**The biaxial strain in the (001) plane at which AlGa4As5 (I-4) attains a chosen density**

We ask at which biaxial strain in the (001) plane the density of AlGa4As5 (I-4) reaches 4.858 g/cm³, within 0.008 g/cm³, and answer this with GFN1-xTB calculations in tblite 0.8.0. Runs are available at -2.4, -1.6, -0.8 and 0 % and at no other settings.

At −1.6 %, the starting point, the result is 4.877 g/cm³.

The value so far is too high. Since stretching a crystal usually lowers its density, the next run moved to −0.8 %, which gave 4.837 g/cm³. Between −1.6 % and −0.8 %, two neighbouring settings, the result passes through 4.858 g/cm³, yet neither run is within the tolerance. We therefore report −1.6 % as the closest, at 4.877 g/cm³, and note that linear interpolation gives about −1.22 %.